Screening crystals that contain zinc for a given formation energy

Among 10 crystals that contain zinc, which has a formation energy of -0.321 eV/atom, within 0.030 eV/atom? To find out, we calculated the formation energy of one candidate at a time with MACE-MPA-0 in MACE 0.3.16. Below, the candidates are listed together with their mean nearest-neighbour distance from earlier calculations.

| candidate | mean nearest-neighbour distance (Å) |
|---|---|
| ZnAu (CsCl type) | 2.7584 |
| CaZnCdS3 (P3m1) | 2.4977 |
| ZnSiBi2 (P4/mmm) | 3.1407 |
| Zn4Cd2Se3S3 (Cm) | 2.4366 |
| MgZn3Se4 (Pm) | 2.4999 |
| ZrZn2In (P4/mmm) | 2.9562 |
| ZnPt3 (Cu3Au type) | 2.7768 |
| ZnCdTeSe (I2_12_12_1) | 2.6080 |
| Mg4ZnCdAs4 (Pm) | 2.6510 |
| CaLiZn2 (F-43m) | 2.9063 |

In earlier results for crystals that contain zinc, the mean nearest-neighbour distance and the formation energy mostly rise together, so that a larger mean nearest-neighbour distance goes with a higher formation energy. We use this to pick candidates.

Starting with CaLiZn2, we obtain a formation energy of -0.156 eV/atom. Too high a value calls for a smaller mean nearest-neighbour distance. The next candidate is ZnPt3, at 2.7768 Å, and it gives -0.327 eV/atom. With this result, the crystal is identified after two runs.